### Worked example: which of the films with (010) faces has the wanted electron affinity

Problem: which of 12 films with (010) faces has an electron affinity of 1.50 eV, within 0.10 eV? We calculate the electron affinity one candidate at a time, with MS2 in VASP. Before these calculations, all structures had been relaxed with PBEsol. The table lists the band gap of each candidate. These values come from earlier calculations.

| candidate | crystal structure | film | band gap (eV) |
|---|---|---|---|
| K4TeC4S3N4(010) | – | 13 Å, Te at the surface | 4.04 |
| MgZn2SnO4(010) | – | 11 Å, Sn at the surface | 2.07 |
| ScInCu2O4(010) | C2/m | 8.1 Å | 0.76 |
| Al2GaIn3As3P3(010) | Cm | 6.1 Å | 0.63 |
| ZrHfO4(010) | P2_1/m | 3.4 Å | 4.60 |
| GePbSeS(010) | Pmn2_1 | 11.5 Å | 0.77 |
| KCSN(010) | – | 13 Å, S at the surface | 4.61 |
| HfSiO4(010) | Cmmm | 16.3 Å | 1.63 |
| Ge2SiN4(010) | P2_1/m | 7.6 Å | 1.17 |
| Si3Ge2Sn(010) | Imm2 | 8.1 Å, H-capped | 1.23 |
| NaHO(010) | P2_1/m | 10.1 Å | 2.93 |
| SnPb5Se6(010) | C2/m | 12.9 Å | 0.64 |

Earlier results give us a guide for films with (010) faces. In them, the band gap and the electron affinity mostly move in opposite directions. So a larger band gap points to a smaller electron affinity.

A first calculation for GePbSeS(010) yields an electron affinity of 2.78 eV. That value is too high. A larger band gap should help, so we try MgZn2SnO4(010) (2.07 eV). The result is 3.50 eV. The result for MgZn2SnO4(010) moved away from the target. This goes against the rule of thumb. Clearly the band gap is not all that counts. We continue the search. We are above the target. We therefore move to a larger band gap. The candidate ZrHfO4(010) has 4.60 eV and gives 2.77 eV. We are above the target. We therefore move to a larger band gap. The candidate KCSN(010) has 4.61 eV and gives 1.50 eV. This lies within the tolerance. The search therefore stops at this crystal.